This record asks which of 13 crystals that contain phosphorus has a minimum direct gap of 0.758 eV, to within 0.050 eV. The minimum direct gap is calculated for one candidate at a time with PBE in Quantum ESPRESSO.

The table below gives the known mean atomic mass for every candidate.

\begin{tabular}{lr}
\hline
candidate & mean atomic mass (u) \\
\hline
KNaP2O6 (R3) & 22.00 \\
Al3Ga3As2P4 (Pmm2) & 46.99 \\
AlInAsP (R3m) & 61.92 \\
Al3In2As3P2 (R3m) & 59.73 \\
Ba3CdP2O (P4/mmm) & 86.05 \\
GaBSbP (R3m) & 58.32 \\
Al3GaAs2P2 (Pm) & 45.31 \\
Al4In3As3P4 (R3m) & 57.22 \\
AlIn3As2P2 (R3m) & 72.90 \\
AlGa3P4 (Cm) & 45.01 \\
Al2SbP (P3m1) & 51.67 \\
BaCu2PI (I4mm) & 84.46 \\
Al3SbP2 (Cc) & 44.11 \\
\hline
\end{tabular}

The choice was guided by earlier results for crystals that contain phosphorus: where the mean atomic mass is higher, the minimum direct gap is mostly smaller.

The search begins with GaBSbP, whose minimum direct gap comes out at 1.095 eV. With the result too high, the next choice is AlInAsP, which has a higher mean atomic mass (61.92 u). The calculation gives 0.605 eV. As the result falls short of the target, the next candidate has a lower mean atomic mass. Al3In2As3P2 (59.73 u) yields 0.729 eV. The search ends with this crystal, whose result is within the tolerance.